Among 14 crystals of three elements, we look for one that reaches a shortest interatomic distance of 2.47 Å, within 0.02 Å, calculating each candidate with PBEsol in the unnamed plane-wave code. The table below lists the mean atomic mass of each candidate, which is already known:

```
candidate         structure  mean atomic mass (u)
In2Co3S2               R-3m                    67
Hf2SnC             P6_3/mmc                   122
CsPbCl3    cubic perovskite                    89
NaAuO2                 C2/m                    63
ZnSnO3                  R-3                    46
RbGeBr3              P2_1/m                    80
LaNbN3                  R3c                    55
CdSiP2         chalcopyrite                    51
BaZrO3     cubic perovskite                    55
AlBN2          chalcopyrite                    16
MgRuO3     cubic perovskite                    35
BaMnO3     cubic perovskite                    48
HfSiSe               P4/nmm                    95
MgSnO3                  R-3                    38
```

Earlier results for crystals of three elements guide the search. In these crystals, the shortest interatomic distance is mostly larger when the mean atomic mass is higher. Starting with LaNbN3, we find a shortest interatomic distance of 2.01 Å. Too low, so we pick a crystal with a higher mean atomic mass, namely HfSiSe at 95 u. It yields 2.53 Å. Joining the last two results by a straight line, we expect the target at a mean atomic mass of about 90 u. CsPbCl3, at 89 u, lies nearest and gives 2.81 Å. With CsPbCl3, the result departs from the target despite the rule of thumb, so the mean atomic mass alone does not settle it. A lower mean atomic mass should bring the value down, so we try NaAuO2 (63 u) and find 2.01 Å. From a straight line through the last two results, the target corresponds to a mean atomic mass of about 78 u. Of the crystals left, RbGeBr3 (80 u) fits best and returns 2.48 Å. That matches the target of 2.47 Å, and the search stops after five runs.